Target: a lattice parameter a of 4.06 Å for Zn2PI (single layer), within 0.01 Å. The share of I replaced by Cl is varied in PET-OMat-S+D3(BJ) runs with UPET 0.3.1. Calculations can be done at 0, 33.3, 66.7 and 100 % and at no other settings.

The first run, at 100 %, gives 3.95 Å. The opening run took the outermost setting and fell short of the target. This leaves a single direction open. Moving to 33.3 % gives 4.01 Å.

Right direction, not far enough. Next is 0 %, which gives 4.05 Å. This is within tolerance of the target, so the search ends.